Which biaxial strain in the (0001) plane gives ScAlO3 (R32) a band gap of 4.369 eV, within 0.010 eV? Runs with PBE in SIESTA 5.4.2 settle it. Calculations are limited to the settings -2, -1, 0, +1 and +2 %.

The run at 0 % comes first and returns 4.301 eV. That is too low, and one run does not show which way to go, so a second run follows at -1 %: 4.370 eV. That meets the target 4.369 eV within the tolerance. Search complete after two runs. Exactly 4.369 eV would require about -0.99 %, by interpolation between the runs.